For Cs2PbO3 (Cmc2_1), we search for the pressure that yields a band gap of 1.79 eV, allowing a deviation of 0.01 eV. Each trial is a calculation with PBEsol in VASP 6.6.1. A run is possible at each of 0, 1, 2 and 4 GPa, and these are the only settings we can use.

A first calculation at 0 GPa returns 1.58 eV. The first run already used a setting at one end of the available range, and its value came out too low. Only settings on one side of it are therefore left to try, so the search moves on to 2 GPa, which gives 1.69 eV. From the last two points, a straight line hits the target at about 3.8 GPa. Running at 4 GPa, as close as the settings allow, yields 1.79 eV. Since this is within the tolerance, no further runs are needed, and the search ends after three runs.